## Finding a target electron affinity among sheets that contain bromine

The task is to find, among 16 sheets that contain bromine, one with an electron affinity of 5.222 eV, within 0.080 eV. Candidates are calculated one by one with PBEsol in GPAW.

The table lists the mean nearest-neighbour distance of each candidate. The values come from earlier calculations.

| candidate | mean nearest-neighbour distance (Å) |
|---|---|
| CrAlBr6 | 2.4863 |
| As2BrClO2 | 2.0968 |
| NaSbBr4 | 2.8132 |
| CrFeBr6 | 2.4788 |
| BiBr3 | 2.8674 |
| CdPbBr4 | 2.8179 |
| In2SbBr | 2.9139 |
| ZnSiBr6 | 2.4330 |
| AgBr | 2.7115 |
| Mg2PbBr6 | 2.7088 |
| GeSnPBr | 2.5745 |
| CrCoS2Br2 | 2.3248 |
| MgGeBr5Cl | 2.4530 |
| YBrO | 2.5175 |
| GeIBr | 2.8601 |
| CrSBr | 2.4012 |

For sheets that contain bromine, a larger mean nearest-neighbour distance mostly goes with a smaller electron affinity. We use this to pick the next candidate.

1. GeSnPBr is calculated first. It gives 4.417 eV.
2. The value falls short. The choice moves to a smaller mean nearest-neighbour distance: CrCoS2Br2, at 2.3248 Å. It gives 5.463 eV.
3. From the last two results, a straight line gives a mean nearest-neighbour distance of about 2.3823 Å. The candidate CrSBr, at 2.4012 Å, is nearest. It gives 5.253 eV.

That is close enough to 5.222 eV. This crystal is the answer.